# Effective hole mass of WS2 (R3m) as a function of biaxial strain in the (0001) plane

At which biaxial strain in the (0001) plane does the effective hole mass of WS2 (R3m) reach 0.708 mₑ, within 0.008 mₑ? PBE+D3(BJ) calculations in VASP are used to find out. Runs are available only at -2.25, -1.5, -0.75 and 0 %.

At 0 %, the starting point, the result is 0.623 mₑ. With the first run at an end of the range and its result too low, the remaining candidates lie on one side. -0.75 % is run next and gives 0.655 mₑ. A linear estimate from the last two runs puts the target near -1.99 %. The closest setting available is -2.25 %, and it yields 0.732 mₑ. A straight line through the last two runs reaches the target at about -1.78 %. The nearest available setting, -1.5 %, gives 0.691 mₑ. The available settings do not reach 0.708 mₑ within the tolerance. It lies between the results for -2.25 % and -1.5 %, which are neighbours. -1.5 % is nearest, with 0.691 mₑ. By linear interpolation, the target corresponds to about -1.81 %.

The following table gives every run in the sequence in which it was carried out.

| strain (%) | hole mass (mₑ) |
|---|---|
| 0 | 0.623 |
| -0.75 | 0.655 |
| -2.25 | 0.732 |
| -1.5 | 0.691 |